### Finding the pressure that gives TiPbSO2 (P4mm) a specified band gap

For TiPbSO2 (P4mm), the pressure is sought at which the band gap equals 0.48 eV within a tolerance of 0.05 eV. The calculations are done with PBE in VASP 6.6.1. A run may be performed at each of the settings 0, 5, 10 and 20 GPa, but at no other setting.

Starting at 5 GPa, the calculation gives 0.83 eV.

The result lies above the target, and one run alone does not indicate the direction of change. A second run at 0 GPa gives 1.09 eV.

The straight line through the two most recent results meets the target at roughly 11.7 GPa. At 10 GPa, the nearest setting available, the result is 0.49 eV.

This lies within the tolerance of the target value, and no further runs are needed.